Calculations with PET-OMat-S, carried out in UPET, are used to find the pressure at which AlGaPN (P3m1) has a lattice parameter c of 11.587 Å, to within 0.006 Å. At settings other than 0, 1.5, 3 and 6 GPa, no runs could be done.

A first run is made at 0 GPa. It gives 11.711 Å.

The current result is too high, and pressure usually shortens the lattice parameters. This fixes the side on which the next setting is chosen. At 1.5 GPa the calculation gives 11.675 Å.

Drawing a straight line through the two most recent results gives an estimate of about 5.2 GPa. At the nearest available setting, 6 GPa, the value is 11.585 Å.

This lies within the tolerance, and the search ends after three runs.